For 10 crystals of three elements, the minimum direct gap is not yet known. The crystal that reaches 1.647 eV, within 0.070 eV, is located by calculating the candidates successively with rev-vdW-DF2 in Quantum ESPRESSO 7.5. Listed below is the formation energy of each candidate, as found in earlier calculations.

| candidate | structure | formation energy (eV/atom) |
|---|---|---|
| AlGeTe3 | P-31m | −0.23 |
| Ge4TeSe3 | P2_1/m | −0.18 |
| ScB2N3 | R-3c | −1.14 |
| AlB5P6 | Pm | −0.31 |
| AlTlBr4 | C2/m | −1.20 |
| Sr2Bi2Se5 | P-3m1 | −1.14 |
| WSeS | P6_3mc | −0.75 |
| ZnHgSe2 | P-3m1 | −0.26 |
| Al3B5N8 | Pm | −0.98 |
| Ga2SeS | P-3m1 | −0.63 |

Within crystals of three elements, earlier calculations show that a smaller minimum direct gap mostly accompanies a higher formation energy. Candidates are chosen with this in mind.

The first candidate is AlTlBr4, for which the minimum direct gap comes out as 2.893 eV. As the result exceeds the target, the next candidate should have a higher formation energy. Ga2SeS, with −0.63 eV/atom, gives 1.029 eV. On a linear estimate from the two most recent results, the target corresponds to a formation energy near −0.82 eV/atom. The closest remaining candidate is WSeS, at −0.75 eV/atom. Its result is 1.675 eV. This value agrees with the target of 1.647 eV within the tolerance, so this crystal is the one sought.